We want the pressure at which CoB (Pnma) has a mean nearest-neighbour distance of 1.9500 Å, give or take 0.0007 Å, and find it with r2SCAN in GPAW. The set of possible runs is fixed: 0, 2.5, 5 and 10 GPa.

A first calculation at 0 GPa yields 1.9538 Å. The value so far is too high. Since pressure usually brings the atoms closer together, the next run moves to 2.5 GPa, which gives 1.9500 Å. That is within the tolerance, and the search is complete.